This memo tracks a search on Au (fcc). The biaxial strain in the plane normal to [111] is varied until the energy above the undeformed crystal is 4.1 meV/atom within 0.3 meV/atom. All runs use r2SCAN in the unnamed plane-wave code. The calculations cover +0.42, +1.25, +1.67, +2.08 and +2.5 %. No other settings are available.

Run 1 at +1.67 % gives 2.6 meV/atom.
Current result: too low. From physics, the energy rises as the crystal is deformed further. So the search moves to +2.5 %. Result: 6.0 meV/atom.
The results at +1.67 % and +2.5 % bracket the target. We run at +2.08 %. Result: 4.1 meV/atom.
The result is close enough to 4.1 meV/atom. The search ends here, after three runs.